Using the unnamed code with PBEsol, the search determines the strain along [010] under uniaxial stress at which the mean nearest-neighbour distance of NbPSe (Immm) equals 2.56 Å, within a tolerance of 0.01 Å. Calculations are limited to a fixed set of settings, namely 0, +1, +2 and +3 %.

The initial run is made at 0 % and returns 2.51 Å. It is known that stretching a crystal usually moves its atoms apart. With the value so far too low, the workflow continues on the side this indicates and calculates +1 %, which yields 2.52 Å. Continuing in the same direction, which proved correct but insufficient, the run at +2 % yields 2.54 Å. A straight line through the last two runs reaches the target at about +3.0 %. The nearest available setting is +3 %, which gives 2.56 Å. This meets the target within the allowed tolerance, and the search ends with four runs in total.